Which biaxial strain in the (0001) plane gives Si5Ge4Sn (R3m) the right in-plane stress

At which biaxial strain in the (0001) plane does Si5Ge4Sn (R3m) reach an in-plane stress of -1.387 GPa, within 0.200 GPa? We answer that by running PBE calculations in VASP 6.6.1. The runs are limited to -1.6, -0.8, +0.8 and +1.6 %, with nothing in between.

Our first run is at -1.6 %, and it comes out at -2.596 GPa. So far the result is too low. The physics helps here: more stretching needs more tensile stress. Following that, we pick -0.8 %, which comes out at -1.263 GPa. That's within the tolerance of the target, so we can stop here. Between the runs, exactly -1.387 GPa would fall at approximately -0.874 %, by interpolation.